The target is an effective electron mass of 1.441 mₑ, within 0.050 mₑ, among 13 crystals that contain yttrium. We evaluate the candidates singly with PBEsol in VASP.

Each candidate already has a calculated band gap, shown in the table.

```
candidate	structure	band gap (eV)
Cs2NaYBr6	Fm-3m	4.167
Y2ZrPbO6	R32	1.932
Y2Br3N	Ibam	2.731
LaYAl2Se6	R32	0.659
LaYGe2O7	C2	3.901
YCuSe2	P2_1/c	0.832
Y2Sc4AlGaN8	P1	0.437
Y3Al4InO12	R3	3.567
LaYSi2O7	C2/c	4.623
Y3BiSeSO4	Amm2	1.972
LaYSc2O6	Cm	3.249
YIn3N4	C2/m	0.592
YPO4	I4_1/amd	5.958
```

Earlier work on crystals that contain yttrium shows the effective electron mass mostly rising together with the band gap, so candidates with a larger band gap are expected to have a larger effective electron mass.

1. Our first calculation, on Y3BiSeSO4, returns 0.970 mₑ.
2. Since the value lies below the target, we choose a larger band gap and calculate LaYGe2O7 (3.901 eV), which gives 0.461 mₑ.
3. The result for LaYGe2O7 moves away from the target, against the rule of thumb, so the band gap is not all that counts. The search goes on. Since the value lies below the target, we choose a larger band gap and calculate YPO4 (5.958 eV), which gives 1.437 mₑ.

That matches the target of 1.441 mₑ, and the search stops after three runs.